## The pressure at which Ge5TeSe4 (C2/m) reaches a target density

At which pressure does the density of Ge5TeSe4 (C2/m) come to 6.116 g/cm³, within 0.009 g/cm³? Calculations with PBEsol in GPAW are used to answer this. Calculations are available only at the following settings: 0, 0.5, 1, 1.5 and 2 GPa.

The first run, at 0.5 GPa, gives 6.074 g/cm³. As the result to date is too low, and because pressure raises the density, the search moves to 1.5 GPa. This gives 6.160 g/cm³. A linear estimate from the last two runs puts the target at about 0.99 GPa. The closest setting available is 1 GPa, and it gives 6.118 g/cm³. As this falls within the tolerance, the search is complete.